**Search among crystals with the spinel structure for a specified formation energy**

Among 12 crystals with the spinel structure, the one with a formation energy of −2.688 eV/atom, within 0.100 eV/atom, was sought. The formation energy was calculated for one candidate at a time at the PBEsol level with CP2K. The table below summarizes the mean atomic mass of the candidates, which was known prior to the search.

```
candidate  mean atomic mass (u)
LiTi2O4                   23.81
Fe2HgS4                   62.93
LiTi2Te4                  87.58
MnGa2O4                   36.91
ZnIn2O4                   51.29
LiTi2Se4                  59.79
ZnGa2O4                   38.40
Ni2AgTe4                 105.09
Ni2CuTe4                  98.76
MnAl2O4                   24.70
ZnAl2O4                   26.19
MnIn2O4                   49.80
```

The choice of the next candidate was based on earlier results for crystals with the spinel structure, according to which a higher mean atomic mass is mostly accompanied by a higher formation energy. Initially, LiTi2Te4 was calculated, and its formation energy was found to be −0.804 eV/atom. The result lay above the target. Accordingly, a candidate with a lower mean atomic mass was selected, namely MnGa2O4 (36.91 u), which gave −1.808 eV/atom. The value being above the target, the next candidate was LiTi2O4, which has a lower mean atomic mass (23.81 u). It gave −2.957 eV/atom. According to a linear estimate, the target corresponded to a mean atomic mass of about 26.88 u. The next candidate was ZnAl2O4 (26.19 u), which gave −2.687 eV/atom. This crystal is therefore the one that was sought, and the search was ended.